The candidates are 11 crystals that contain boron. The goal is a band gap of 8.4 eV, within 0.2 eV. Each candidate is calculated separately with HSE06@PBE in GPAW 26.7.0. The crystal structures were relaxed beforehand with PBE.

For all candidates, the mean atomic mass is known in advance. It is listed in the following table.

| candidate | structure | mean atomic mass (u) |
|---|---|---|
| RbKIn2B2P4H2O18 | P1 | 26 |
| YAl4BN6 | P3m1 | 24 |
| B2SbAs | R3m | 55 |
| B3P2N | Cmc2_1 | 18 |
| Hg2B2O5 | P-1 | 56 |
| B6Sb5N | P31m | 57 |
| Ca3BAsO3 | P6_3/mmc | 32 |
| NaLiB2O4 | I-4 | 14 |
| AlGaBP3 | C222_1 | 33 |
| Ga2BAsN4 | Pm | 35 |
| InBN2 | P-4m2 | 38 |

Earlier results cover crystals that contain boron. They show that a higher mean atomic mass mostly comes with a smaller band gap. The workflow uses this to pick candidates.

1. The first candidate is InBN2. Its band gap comes out as 1.8 eV.
2. The target is higher than this result. The next choice is NaLiB2O4, whose mean atomic mass is lower, at 14 u. It gives 8.5 eV.

This crystal is the one that was looked for. The search ends here.